The question: at which biaxial strain in the (001) plane does the density of WO3 (ReO3 type) reach 6.77 g/cm³, within 0.02 g/cm³? We answer it with PBEsol calculations in VASP 6.6.1. The available settings are 0, +1, +2 and +3 %. No other values can be run.

The first run is at 0 %. It gives 6.97 g/cm³. We try +1 % next, because the value is too high and stretching a crystal usually lowers its density. The run gives 6.84 g/cm³. Draw a straight line through the last two points. It hits the target near +1.5 %. The next run is at +2 % and gives 6.72 g/cm³. We stop here with no setting found. The results for +1 % and +2 % lie on either side of 6.77 g/cm³, and no setting lies between them. Both miss the tolerance. The closest result is 6.72 g/cm³, from +2 %. The target would be reached at about +1.6 % on a straight line.

The table sums up the runs. The rows follow the order of calculation.

| strain (%) | density (g/cm³) |
|---|---|
| 0 | 6.97 |
| 1 | 6.84 |
| 2 | 6.72 |